## The biaxial strain in the (001) plane at which SnSeS (Cm) reaches the wanted strain normal to the plane

In this part we want to find the biaxial strain in the (001) plane at which the strain normal to the plane of SnSeS (Cm) reaches 1.2 %, within 0.2 %. To answer this we ran calculations with PET-OMat-S+D3(BJ) in UPET. The runs were limited to -1.6, -0.8, +0.8 and +1.6 %, so no other settings were available to us.

The first run, at +1.6 %, gives −3.6 %. Our current value is too low. From physics we expect that a crystal that is stretched in a plane usually gets thinner across it. Following that, we chose +0.8 %, and it gave −1.6 %. A linear estimate based on the last two runs gives about −0.32 %. We ran −0.8 %, as close to that as possible, and obtained 0.6 %. A straight line through the last two runs reaches the target at about −1.24 %. The nearest setting we can use is −1.6 %, and it gives 1.1 %. We stopped here, since this result is within the tolerance. In total the search took four runs.